## Setting the volume per atom of Y2Zr2O7 (Fd-3m) by biaxial strain in the (001) plane

I ran r2SCAN+rVV10 in the unnamed plane-wave code to find the biaxial strain in the (001) plane at which Y2Zr2O7 (Fd-3m) reaches a volume per atom of 12.753 Å³. The tolerance was 0.020 Å³. Any run would have to use one of -2.4, -1.6, -0.8 and 0 %.

At 0 %, the first result is 13.028 Å³.

Right now the value is too high. Since stretching a crystal usually gives it more volume, I moved to -1.6 %. The value there is 12.758 Å³. This is close enough to 12.753 Å³. The search ends after two runs.